**How the biaxial strain in the (0001) plane was adjusted to set the density of AlGaSeS (P3m1)**

Our goal was a density of 3.597 g/cm³, within 0.009 g/cm³, for AlGaSeS (P3m1). The question was which biaxial strain in the (0001) plane gave this, and we found out by calculation with r2SCAN+D3(BJ) in GPAW 26.7.0. We could only run calculations at -1.2, 0, +1.2 and +2.4 %, so we limited the search to these settings.

The first run, at 0 %, gave 3.716 g/cm³. We were too high at this stage. Since stretching a crystal usually lowers its density, we moved to +2.4 %, on the side that should correct this. That run gave 3.592 g/cm³. The value lay within the tolerance, and the search was complete after two runs.